Which pressure brings the mean nearest-neighbour distance of Sn (diamond) to a set value?

The task is to find the pressure at which Sn (diamond) has a mean nearest-neighbour distance of 2.834 Å, within 0.002 Å. Calculations with r2SCAN in the unnamed plane-wave code provide the answer. For this task, you pick your runs from 0, 0.5, 1, 1.5 and 2 GPa and from nothing else.

You start at 0 GPa and obtain 2.843 Å. The current value is too high. From physics we know that pressure usually brings the atoms closer together, so 1 GPa is the sensible next choice. It yields 2.823 Å. A straight line through the two latest points meets the target at roughly 0.45 GPa. At 0.5 GPa, the nearest setting, the result is 2.833 Å. The value is within the tolerance, and the search ends after three runs.